### Screening films that contain phosphorus for a target ionisation energy

One of 13 films that contain phosphorus is wanted whose ionisation energy is 5.663 eV within 0.070 eV. The ionisation energy comes from r2SCAN runs in VASP, one crystal per run.

The candidates and their mean nearest-neighbour distances, as obtained in earlier calculations:

| candidate | crystal structure | film | mean nearest-neighbour distance (Å) |
|---|---|---|---|
| Al4SbAs2P(11-20) | P3m1 | 6.1 Å | 2.420 |
| B2PN(11-20) | R3m | 7.2 Å | 1.632 |
| B6P(0001) | R-3m | 7.9 Å | 1.725 |
| AlP(110) | zinc blende | 11.6 Å | 2.338 |
| Ga5P4N(100) | Imm2 | 5.6 Å | 2.169 |
| GaIn2P3(010) | Imm2 | 12.1 Å | 2.430 |
| BaCd2P2(11-20) | P-3m1 | 6.7 Å | 2.719 |
| In3AsPN(010) | Cm | 4.0 Å | 2.232 |
| GaIn3P4(010) | Cm | 10.2 Å | 2.442 |
| GaP(110) | zinc blende | 11.5 Å | 2.337 |
| AlGaInP3(010) | Cm | 5.9 Å | 2.366 |
| In3SbAsP(100) | Imm2 | 10.9 Å | 2.627 |
| SrZn2P2(11-20) | P-3m1 | 8.1 Å | 2.507 |

The mean nearest-neighbour distance serves as a guide here, since earlier results for films that contain phosphorus show that a larger mean nearest-neighbour distance mostly comes with a lower ionisation energy. First run: AlP(110), giving 5.971 eV. Too high, so next comes a crystal with a larger mean nearest-neighbour distance: SrZn2P2(11-20), at 2.507 Å. It gives 4.001 eV. Linear estimate: mean nearest-neighbour distance ≈ 2.364 Å. Closest remaining candidate: AlGaInP3(010), at 2.366 Å. Result: 5.702 eV. This crystal matches the target value 5.663 eV, so the search stops after three runs.